PET-OMat-S calculations in UPET 0.3.1, one candidate at a time, are used to find which of 10 crystals that contain boron reaches an elastic constant C11 of 367.6 GPa within 20.0 GPa. Earlier calculations give the formation energy of each candidate:

| candidate | formation energy (eV/atom) |
|---|---|
| ScGe3B3 (R3m) | 0.37 |
| B4SbAs2P (P-42m) | 0.07 |
| TaNb2B2 (P4/mbm) | -0.65 |
| TaMoB4 (P-6m2) | -0.51 |
| CrFe4SiB2 (I4/mcm) | -0.33 |
| ZrTi3B8 (P6/mmm) | -1.00 |
| Ti4BS2N (P-3m1) | -1.34 |
| In5B2As3P4 (R3m) | 0.15 |
| YPt4B (P6/mmm) | -0.79 |
| MnB (I4_1/amd) | -0.52 |

Earlier results for crystals that contain boron show that a higher formation energy mostly goes with a lower elastic constant C11, which guides the choice. We start with ZrTi3B8, whose elastic constant C11 comes out as 597.5 GPa. The result exceeds the target. Next is CrFe4SiB2, with a higher formation energy of -0.33 eV/atom, which yields 367.2 GPa. With this result, the crystal matching 367.6 GPa is found.